We want a volume per atom of 10.865 Å³ for FeCoNi (Amm2), within 0.020 Å³. The setting to change is the biaxial strain in the (001) plane. All runs are EAM calculations in LAMMPS 22 Jul 2025. The available settings are -3, -1.5, 0 and +1.5 %. Runs at any other setting are not possible.

At 0 %, the first run gives 11.186 Å³. From physics we know that stretching a crystal usually gives it more volume. The current value is too high, so we move to -3 %. The result is 10.853 Å³. The value matches 10.865 Å³ within the tolerance, and no further run is needed. Between the runs, the exact value 10.865 Å³ lies at about -2.89 %.